Using Quantum ESPRESSO with PBEsol, we determined which thickness of a film with (11-20) faces brings the mean nearest-neighbour distance of HfNbC2 (P-6m2) to 2.132 Å, allowing a deviation of 0.003 Å. Runs are available at 4.8, 6.4, 8 and 9.6 Å and at no other settings.

We began at 9.6 Å, which yields 2.177 Å. Since the first run was made at an extreme setting and the value obtained was too high, the remaining settings all lie on one side. Of these, 6.4 Å is the next, and it gives 2.131 Å. As this falls within the tolerance, the search stops, having taken two runs in total.